### A target effective electron mass among crystals of two elements

This part of the data set looks for a crystal among 11 crystals of two elements whose effective electron mass is 0.37 mₑ, to within 0.02 mₑ. Candidates are calculated one after the other with LDA in Elk 10.4.9. Structural relaxation was done in a separate, earlier step with PBE, and the values here were computed on the resulting structures. The table below shows the minimum direct gap of every candidate, as known from earlier calculations.

| candidate | minimum direct gap (eV) |
|---|---|
| SiC (zinc blende) | 4.49 |
| AlP (zinc blende) | 2.86 |
| CdTe (zinc blende) | 0.36 |
| PbSe (rock salt) | 0.32 |
| CuI (zinc blende) | 0.88 |
| CdS (zinc blende) | 0.77 |
| PbS (rock salt) | 0.35 |
| Li2S (antifluorite) | 4.02 |
| Li2O (antifluorite) | 5.19 |
| CsBr (rock salt) | 3.88 |
| SnC7 (P-43m) | 1.45 |

For crystals of two elements, earlier results show that the minimum direct gap and the effective electron mass mostly rise together, with a larger minimum direct gap usually meaning a larger effective electron mass. This pattern guided which candidates were tried. The first candidate is PbS, which gives 0.14 mₑ. Being below the target, this calls for a larger minimum direct gap. The next candidate is therefore AlP, whose minimum direct gap of 2.86 eV leads to 0.32 mₑ. A straight line through the last two results puts the target at a minimum direct gap of about 3.56 eV. Of the candidates left, CsBr comes closest, with 3.88 eV, and gives 0.37 mₑ. That result matches the target of 0.37 mₑ, so this crystal is the one that was sought.